# Search over share of S replaced by Te for a chosen volume per atom of Li3NbS4 (P-43m)

For Li3NbS4 (P-43m), the share of S replaced by Te is sought at which the volume per atom comes to 28.9 Å³ (within 0.4 Å³). Calculations with PBE in CP2K were used for this. Apart from 0, 25, 50, 75 and 100 %, no settings are accessible to the runs.

A first calculation was made at 100 %, giving 36.0 Å³. The first run was made at an extreme of the available settings, and its result was too high. Only settings on one side therefore remain, so 50 % was tried next. This gave 32.0 Å³. From a straight line through the two most recent results, the target should be met near 11 %. The run was made at 0 %, the nearest possible setting, giving 29.0 Å³. This falls within the tolerance, so the search is complete after three runs.